**Searching crystals of space group Amm2 that contain oxygen for a target density**

Search among 11 crystals of space group Amm2 that contain oxygen for a density of 6.0 g/cm³ within 0.1 g/cm³, calculating one candidate at a time with SCAN in VASP 6.6.1. The candidates, with mean atomic mass as already known:

| candidate | mean atomic mass (u) |
|---|---|
| KYSn2O6 | 46.14 |
| MgZnCd2O4 | 47.31 |
| KLaZr2O6 | 45.64 |
| BaSrZr2O6 | 50.34 |
| KLaTi2O6 | 36.97 |
| BaZr2SnO6 | 53.45 |
| KNbO3 | 36.00 |
| KLaHf2O6 | 63.10 |
| KScZr2O6 | 36.25 |
| MgZn3O4 | 35.56 |
| Ba3PbO4 | 85.40 |

Among crystals of space group Amm2 that contain oxygen, a higher mean atomic mass has mostly gone with a higher density in earlier results. The choice follows this. First candidate: KScZr2O6, density 4.3 g/cm³. That is too low, so the next candidate has a higher mean atomic mass: KLaHf2O6, with 63.10 u. It gives 7.7 g/cm³. By a straight line through the last two points, the target lies near 49.67 u in mean atomic mass. BaSrZr2O6 (50.34 u) is nearest and gives 5.8 g/cm³. Linear estimate from the last two results: mean atomic mass about 51.68 u. Closest remaining is BaZr2SnO6, at 53.45 u, giving 6.0 g/cm³. This is the crystal sought, found after four runs.